In this exercise, the substitution energy of 12 aluminium-doped crystals is calculated one at a time with PBE in the unnamed plane-wave code until one comes within 0.100 eV of 2.426 eV. Earlier calculations give the change in volume per atom of each candidate, listed in the table below.

```
candidate     crystal structure                      defect  change in volume (%)
Zn2Cd2SiGeS8               C2/m  Al-doped, cell of 56 atoms                -0.369
ZnHg2Te3                     C2  Al-doped, cell of 24 atoms                 0.285
Sc2GeTe4                  I-4m2  Al-doped, cell of 35 atoms                -0.463
SiC                      P6_3mc  Al-doped, cell of 32 atoms                 1.017
Si2GeSn                     R3m  Al-doped, cell of 28 atoms                 0.451
Si4Ge5Sn                  I-4m2  Al-doped, cell of 30 atoms                 0.715
BeF2                     P3_121  Al-doped, cell of 27 atoms                 6.322
Si2Ge2Sn                    R3m  Al-doped, cell of 30 atoms                 0.055
Si3Ge2SnN8                   Pm  Al-doped, cell of 42 atoms                 1.341
SiGe3                       R3m  Al-doped, cell of 64 atoms                 0.089
Y2O3                      P-3m1  Al-doped, cell of 45 atoms                -0.341
ZrSi2Ge2SnN8                 Pm  Al-doped, cell of 42 atoms                 0.059
```

For aluminium-doped crystals, the change in volume per atom and the substitution energy mostly rise together in earlier results, with a larger change in volume per atom going with a higher substitution energy. The choice below follows this.

1. The search begins with Al-doped SiGe3, whose substitution energy is 0.221 eV.
2. The result is too low, so the search moves to a larger change in volume per atom. For Al-doped Si3Ge2SnN8, with 1.341 %, the value is 0.546 eV.
3. With the value below the target, Al-doped BeF2 is chosen for its larger change in volume per atom of 6.322 %. It yields 2.444 eV.

Since the result lies within the tolerance, the search is over and this crystal is the one sought.